For HfSe2 (CdI2 type), the strain along [11-20] under uniaxial stress is varied until the volume per atom comes within 0.020 Å³ of 23.181 Å³, with each setting calculated in VASP at the LDA level. Calculations can be performed only at -1.5, -1, -0.5 and 0 %.

The first run is made at 0 % and gives 23.308 Å³. So far the result is too high. It is known that stretching a crystal usually gives it more volume. The search is therefore moved to -1 %, and 23.149 Å³ is obtained. The runs at -1 % and 0 % lie on either side of the target, so an intermediate setting of -0.5 % is used. This gives 23.232 Å³. The target of 23.181 Å³ is bracketed by the results for -1 % and -0.5 %, two adjacent settings, and no further setting can be tried. Since neither result is within the tolerance, the search is ended without a match. The closest result, 23.149 Å³, belongs to -1 %. Interpolating linearly gives about -0.81 % for the target.